### Adjustment of biaxial strain in the (001) plane to reach a target density in Fe4Co3Ni (Cmmm)

The aim is to determine at which biaxial strain in the (001) plane the density of Fe4Co3Ni (Cmmm) reaches 8.70 g/cm³, within 0.01 g/cm³. This is addressed with calculations at the PBEsol level in GPAW. Calculations are available only at -1.5, -1, -0.5 and 0 %.

A first calculation at −0.5 % yields 8.65 g/cm³.

Because stretching a crystal usually lowers its density, a value that is too low points to −1 % as the next setting. This run gives 8.70 g/cm³. With this result inside the tolerance, the search is complete after two runs.